We look among 13 crystals that contain aluminium for a Young's modulus of 233.50 GPa within 10.00 GPa, calculating one candidate after another with PET-MAD-S 1.6+D3(BJ) in UPET. Known formation energies of the candidates, from earlier calculations:

| candidate | formation energy (eV/atom) |
|---|---|
| Al4SbAs3 (R3m) | −0.475 |
| Al6SbAsP4 (Cm) | −0.578 |
| Al6Sb2As3P (Pmm2) | −0.460 |
| Al2Ga2InAs5 (Cm) | −0.482 |
| AlIn7Te8 (Cm) | −0.459 |
| Y2Sc3Al2N7 (R3m) | −1.876 |
| Sc4AlIn3N8 (Cm) | −1.302 |
| YSc2Al3N6 (P2/m) | −1.613 |
| GaAlN2 (P3m1) | −1.204 |
| AlGaIn2Sb4 (I-42m) | −0.196 |
| Al2SbAs (P-4m2) | −0.376 |
| Al3SbAs2 (Imm2) | −0.449 |
| Al2GaIn2P5 (R3m) | −0.503 |

Earlier results for crystals that contain aluminium show that those with a higher formation energy mostly have a lower Young's modulus. This guides the choice.

For YSc2Al3N6, tried first, the Young's modulus comes out at 343.25 GPa.

Too high, hence GaAlN2, with formation energy −1.204 eV/atom, which is higher. It gives 295.95 GPa.

The last two results, joined by a straight line, point to a formation energy near −0.664 eV/atom. Al6SbAsP4, at −0.578 eV/atom, comes nearest and gives 105.77 GPa.

After three runs, the search ends without a match for 233.50 GPa. By the results and the guiding rule, the formation energy should fall between −1.204 eV/atom and −0.578 eV/atom. No untried candidate has a formation energy there. The nearest result was that of GaAlN2, at 295.95 GPa.